# Finding the biaxial strain in the (0001) plane that sets the volume per atom of Ca5As3H (P6_3/mcm)

Worked exercise: using PBEsol in GPAW, determine the biaxial strain in the (0001) plane for which the volume per atom of Ca5As3H (P6_3/mcm) equals 22.4 Å³ to within 0.1 Å³. The settings at which a run can be made are -2, -1, 0, +1 and +2 %, and none besides.

We begin at 0 % and obtain 22.2 Å³.

Our value is too low at this stage. Since stretching a crystal usually gives it more volume, the next setting to try is +2 %, and it gives 22.8 Å³.

The straight line through the last pair of points crosses the target at about +0.7 %, so the next run is at +1 %, the nearest setting. It yields 22.5 Å³.

The target is reached at +1 %, where the value is 22.5 Å³, after three runs.